The target for TiTaNb2Co8 (R3m) is a volume per atom of 13.10 Å³, within 0.04 Å³. The setting to find is the biaxial strain in the (0001) plane, and MACE-MPA-0 calculations in MACE 0.3.16 are used for it. Keep in mind that runs are restricted to -3, -1.5, 0, +1.5 and +3 %.

At 0 %, the result is 12.70 Å³. So far the result is too low. We know that stretching a crystal usually gives it more volume. That points to +1.5 %, which gives 12.89 Å³. Drawing a straight line through the last two results gives roughly +3.2 %. The nearest setting we can use is +3 %, and it gives 13.08 Å³. That matches 13.10 Å³ within the tolerance, so no more runs are needed.